Searching over the pressure for a chosen net spin moment per atom of Ta3AlCo8 (R3m)

At what pressure does Ta3AlCo8 (R3m) get a net spin moment per atom of 0.178 μB, within 0.009 μB? Calculations with PBE in VASP answer that. The available runs are at 0, 5, 10 and 15 GPa, and computing at any other setting was not possible.

Starting at 15 GPa, the result is 0.118 μB. With the first run at the end of the range already too low, the search could only move one way. Running 10 GPa gave 0.162 μB. Still short of the target after a step the right way, so the run goes on to 5 GPa. It gives 0.205 μB. Since 5 GPa and 10 GPa are adjacent settings and their results straddle 0.178 μB without either landing within tolerance, there is nothing more to try. The nearest is 10 GPa, giving 0.162 μB. Drawing a straight line between the two gives about 8.1 GPa.